Finding the biaxial strain in the (001) plane that gives SrTiO3 (cubic perovskite) the wanted mean nearest-neighbour distance

The task is to determine the biaxial strain in the (001) plane that brings the mean nearest-neighbour distance of SrTiO3 (cubic perovskite) to 2.0999 Å ± 0.0020 Å, by calculations with LDA in VASP. The accessible settings are limited to -2, -1, 0, +1 and +2 %.

A first calculation at -1 % yields 2.0760 Å. It is established that stretching a crystal usually moves its atoms apart. With the value so far too low, the search continues at +1 %. The result is 2.0954 Å. The target has not yet been reached in this direction, so +2 %, further along, is tried next and gives 2.1004 Å. The target was 2.0999 Å. This result is within the tolerance, so no further run is needed. An interpolation between the runs places the exact value of 2.0999 Å near +1.90 %.